### MoSe2 (single layer): biaxial strain in its plane required for a target minimum direct gap

The question is at which biaxial strain in its plane the minimum direct gap of MoSe2 (single layer) reaches 1.230 eV, within 0.010 eV. Calculations with GFN1-xTB in tblite 0.8.0 answer it. No settings other than -1, -0.5, 0, +0.5 and +1 % were accessible to the calculations.

At +0.5 %, the first run yields 1.249 eV. The value is too high, but one run cannot show the direction. A second run at +1 % gives 1.198 eV. Between the neighbouring settings +0.5 % and +1 % the value passes through the target of 1.230 eV, but neither result is within the tolerance. Of the two, +0.5 % comes closest, with 1.249 eV. Interpolating linearly, the target would be reached near +0.69 %.